Screening point defects in crystals that contain arsenic by change in volume per atom

Among 9 point defects in crystals that contain arsenic, we seek one whose change in volume per atom is −0.585 % within 0.100 %, calculating candidates one by one with PBEsol in GPAW. Previous calculations provide the distance to the site's neighbours for all of the candidates. These values are given below.

```
candidate,crystal structure,defect,mean distance to neighbours (Å)
Al5As3P2,R3m,"Sn-doped, cell of 30 atoms",2.599
In3SbAs2,Cm,"Si-doped, cell of 24 atoms",2.491
Al5GaSb2As4,Cm,"Zn-doped, cell of 24 atoms",2.463
AlB2Sb2As,P3m1,"Ge-doped, cell of 24 atoms",2.051
In4As3P,R3m,"Se-doped, cell of 32 atoms",2.731
Na3AsS4,I-43m,"Si-doped, cell of 32 atoms",2.143
Al2Ga2InAs5,R3m,"S-doped, cell of 30 atoms",2.531
Re4As6S3,R3m,"V-doped, cell of 26 atoms",2.540
AlGa2InAs4,P3m1,25% Sn,2.687
```

Earlier results for point defects in crystals that contain arsenic show that those with a larger distance to the site's neighbours mostly have a larger change in volume per atom, and this guides the choice of candidate. First in line is S-doped Al2Ga2InAs5, with a calculated change in volume per atom of 0.319 %. To lower the result, a candidate with a smaller distance to the site's neighbours is needed, and Zn-doped Al5GaSb2As4 (2.463 Å) is calculated next, giving −0.630 %. This crystal therefore meets the requirement, and the search is complete.